Which biaxial strain in the (100) plane puts the mean nearest-neighbour distance of CuAg2Sn (P2_1/m) at 2.726 Å, allowing 0.002 Å either way? Runs with PET-OMAD-S in UPET 0.3.1 provide the answer. The calculations could be run only at 0, +1.5, +3 and +4.5 %.

The search begins at +1.5 %, which gives 2.740 Å. So far the value is too high. To learn which way to move, we also run at +4.5 %. That gives 2.711 Å.

By a linear estimate, the target lies near +2.9 %. The next run uses the closest setting, +3 %. It returns 2.726 Å. That is within the tolerance, so the search ends here.